Finding the right pressure for a chosen density in Ag2I3 (R-3c)

At which pressure does the density of Ag2I3 (R-3c) reach 7.4 g/cm³, within 0.1 g/cm³? Calculations with PET-MAD-S 1.6 in UPET 0.3.1 can answer this. Runs were possible at a fixed set of settings only. These were 0, 2, 4 and 8 GPa.

The first run is at 0 GPa. It gives 6.1 g/cm³. The current value is too low. Here the physics helps, since pressure raises the density. The next setting is therefore 2 GPa. It gives 6.5 g/cm³. Fitting a straight line to the last two runs gives about 6.5 GPa. So the next run is at 8 GPa. It gives 7.4 g/cm³. That is within the tolerance, and the search ends.